**Tuning the biaxial strain in the (001) plane to reach a chosen density of states near the Fermi level for Mn2CoNi (P2/m)**

Using r2SCAN in VASP 6.6.1, we searched for the biaxial strain in the (001) plane at which the density of states near the Fermi level of Mn2CoNi (P2/m) equalled 1.657 states/eV per atom within 0.010 states/eV per atom. All crystal structures had been relaxed beforehand with PBEsol. Calculations were limited to the settings -2.4, -1.2, 0, +1.2 and +2.4 %.

A first run was made at 0 %. It gave 1.523 states/eV per atom. Too low, but one run alone did not reveal which way to move. A run at +1.2 % followed and gave 1.589 states/eV per atom. A straight line through the last two runs reached the target at about +2.4 %. The nearest available setting was +2.4 %, which gave 1.661 states/eV per atom. The value was within the tolerance of the target, which ended the search.

The following table summarises the runs in the order in which they were done.

```
strain (%)  DOS within 0.2 eV of the Fermi level (states/eV per atom)
0                                                               1.523
1.2                                                             1.589
2.4                                                             1.661
```